# Finding the biaxial strain in its plane that gives MgZnSn6O8 (single layer) a chosen minimum direct gap

In this part I wanted to find out at which biaxial strain in its plane the minimum direct gap of MgZnSn6O8 (single layer) reaches 2.63 eV, within 0.01 eV. To answer this I ran calculations with PBEsol in CP2K. Runs were possible only at 0, +1, +2 and +4 %, so I had to choose from these values.

My first run, at +4 %, gave 2.45 eV. Since I had started at one end of the range and the result was too low, I could only move in one direction. I chose +1 % next, and it gave 2.63 eV. Because this result is within the tolerance of the target, I did not need any further runs.